Calculations with PBEsol in VASP are used to identify the biaxial strain in the (001) plane that brings the density of TlPt5Si (P4/mmm) to 17.780 g/cm³, within 0.020 g/cm³. The set of permitted settings comprises 0, +0.75, +1.5 and +2.25 % and nothing beyond these.

An initial calculation at 0 % yields 17.913 g/cm³.

It is known that stretching a crystal usually lowers its density. As the value at this stage is too high, the search proceeds to +0.75 %, which gives 17.791 g/cm³.

This value lies within the tolerance, and the search concludes.